To find the share of Si replaced by C for which the lattice parameter a of Si (diamond) equals 5.45 Å within 0.09 Å, we run a series of Tersoff calculations in LAMMPS 22 Jul 2025. Runs can be carried out at 0, 12.5, 62.5, 87.5 and 100 % but not in between or beyond these settings.

The first run, at 12.5 %, gives 5.14 Å. This is too low, and a single run does not show which way to go, so a second run follows at 62.5 %. It gives 4.24 Å. That step led away from the target. Trying 0 %, on the opposite side, gives 5.43 Å. With the result inside the tolerance around the target of 5.45 Å, the search is complete.